This section concerns the shear strain between [11-20] and [1-100] needed for the mean nearest-neighbour distance of Al2GaB3N6 (P3m1) to reach 1.671 Å, within a tolerance of 0.001 Å. I ran SevenNet-l3i5 calculations in SevenNet at successive settings. Calculations can be carried out only at the following settings: 0, +1.5, +3 and +4.5 %.

My first run used 0 % and gave a value of 1.673 Å. Starting from an extreme setting gave a value that was too high. With every remaining setting on one side, +3 % was tried next, and the result was 1.660 Å.

The target lies between the results at 0 % and +3 %, so I next ran at +1.5 %, between the two, and obtained 1.667 Å. For the adjacent settings 0 % and +1.5 %, the results enclose 1.671 Å but remain outside the tolerance. I found the closest agreement for 0 %, with 1.673 Å. Linear interpolation between 0 % and +1.5 % suggests that the target corresponds to about +0.5 %.